Which pressure gives HgH3CSO3 (C2/c) the wanted lattice parameter b

Question: which pressure brings the lattice parameter b of HgH3CSO3 (C2/c) to 7.942 Å, within 0.040 Å? Method: rVV10 in the unnamed code. Runs are available only at 0, 1.5, 3, 4.5 and 6 GPa.

The search starts at 0 GPa. The result there is 8.528 Å. The value so far is too high. It is known that pressure usually shortens the lattice parameters. The next setting is therefore 1.5 GPa. It gives 8.247 Å.

The last two points, joined by a straight line, meet the target at about 3.1 GPa. The closest setting on offer is 3 GPa. There the value is 8.068 Å. The next setting comes from a straight line through the last two runs, which gives about 4.1 GPa. The nearest available choice is 4.5 GPa. The run there gives 7.928 Å. 4.5 GPa gives 7.928 Å, which matches 7.942 Å within the tolerance. The search used four runs.